Selecting among films that contain titanium by density of states near the Fermi level

This section identifies which of 8 films that contain titanium reaches a density of states near the Fermi level of 0.56 states/eV per atom to within 0.01 states/eV per atom. Each candidate is calculated in turn with PBEsol in the unnamed code. Earlier calculations give the mean nearest-neighbour distance for every candidate, as listed in the following table.

| candidate | crystal structure | film | mean nearest-neighbour distance (Å) |
|---|---|---|---|
| Ti5Al12Co5Ge8(010) | – | 10 Å, Ge at the surface | 2.51 |
| TiSi(110) | Pnma | 7.9 Å | 2.43 |
| Hf2Ti2C3N(11-20) | R-3m | 4.7 Å | 2.14 |
| ZrTiC2(11-20) | R-3m | 9.5 Å | 2.12 |
| TiAlCoRu(110) | F-43m | 8.3 Å | 2.46 |
| Hf4Ti2Ta9(001) | – | 9 Å, Ti at the surface | 2.70 |
| HfTiNbN3(11-20) | P3m1 | 9.3 Å | 2.08 |
| TiAl4Co(010) | Amm2 | 9.8 Å | 2.51 |

Earlier results for films that contain titanium link a larger mean nearest-neighbour distance to a higher density of states near the Fermi level in most cases, and the candidates are chosen accordingly.

We start with Ti5Al12Co5Ge8(010), which gives 0.60 states/eV per atom. The value is too high. We therefore turn to TiAlCoRu(110), whose mean nearest-neighbour distance is smaller at 2.46 Å, and obtain 0.56 states/eV per atom. This crystal is therefore the one sought, found after two runs.